### Screening crystals of space group R3 that contain oxygen for a target transverse speed of sound

Among 12 crystals of space group R3 that contain oxygen, a crystal with a transverse speed of sound of 4.5 km/s, within 0.1 km/s, is sought. The candidates are calculated individually with PET-OMat-S in UPET 0.3.1.

Known values of mean atomic mass for the candidates are listed in the following table.

```
candidate	mean atomic mass (u)
Ti2CoNiO6	30.94
ScBBi2O6	56.97
Cr2AlGaO6	29.67
AlFe3O6	29.05
NaFeSb2O6	41.83
Hf2MnZnO6	57.33
Mg2WGeO6	40.11
ScFeBi2O6	61.48
BaHfTi2O6	50.75
Hf2FeAgO6	61.67
ScAlBi2O6	58.59
ScGaBi2O6	62.86
```

Among crystals of space group R3 that contain oxygen, a higher mean atomic mass has in earlier results mostly gone together with a lower transverse speed of sound. The search makes use of this tendency.

The first result, for Hf2FeAgO6, is 2.6 km/s. Being too low, the last result points to a lower mean atomic mass. Ti2CoNiO6, with 30.94 u, is calculated next and gives 3.9 km/s. Since the value falls short of the target, the next candidate has a lower mean atomic mass. This is AlFe3O6 (29.05 u), which yields 4.5 km/s. This crystal therefore meets the requirement, and the search concludes after three runs.